The candidates are 10 single layers, and the target is an electron affinity of 2.5 eV, within 0.1 eV. Calculations with LDA in ABINIT 10.8.3 treat them one at a time. Structural relaxation preceded these calculations and used r2SCAN+D3(BJ).

Earlier calculations give the band gap of each candidate, listed in the table below.

| candidate | band gap (eV) |
|---|---|
| GaSe | 1.894 |
| SiS2 | 1.531 |
| MgCl2 | 5.881 |
| Mg2H2O3 | 2.733 |
| PbI2 | 2.387 |
| WSeS | 1.688 |
| W3MoS8 | 1.764 |
| InSe | 1.437 |
| SnS2 | 1.442 |
| ZrS2 | 1.087 |

The choice is guided by earlier results for single layers: in these, a larger band gap mostly comes with a smaller electron affinity.

The first candidate is SnS2, with an electron affinity of 5.5 eV. This is too high, so a crystal with a larger band gap is next: MgCl2, with 5.881 eV. It gives 2.5 eV. This crystal meets the target of 2.5 eV, so the search ends after two runs.